# Search over biaxial strain in the (0001) plane for a target strain normal to the plane of EuGeN2 (P3m1)

At which biaxial strain in the (0001) plane does the strain normal to the plane of EuGeN2 (P3m1) reach 0.9 %, within 0.2 %? PET-OMat-S calculations in UPET answer this. You can run the calculation at -2, -1, +1 and +2 %, but at no other setting.

Starting point: -2 %, giving 2.1 %. The current result is too high. Because a crystal that is stretched in a plane usually gets thinner across it, the step goes to -1 %. It gives 1.0 %. The result is close enough to 0.9 %, and the search ends here.